At which pressure does the change in volume per atom of CaAl2 (cubic Laves) come to -2.6 %, within 0.1 %? This is answered with calculations in UPET, using PET-MAD-S 1.6. The only settings that can be computed are 0.5, 1, 1.5 and 2 GPa.

The search starts at 2 GPa. The result is -3.4 %. The first run was made at a setting at one end of the range, and its value was too low, so only settings on one side remain. The next run therefore uses 1 GPa, which gives -1.7 %. A straight line through the two latest runs suggests about 1.53 GPa. The run is made at 1.5 GPa, the closest available setting. It gives -2.6 %. This value is close enough to -2.6 %. The search ends after three runs.

Here is the complete list of runs described above. They appear in the order in which they were carried out.

| pressure (GPa) | change in volume (%) |
|---|---|
| 2 | -3.4 |
| 1 | -1.7 |
| 1.5 | -2.6 |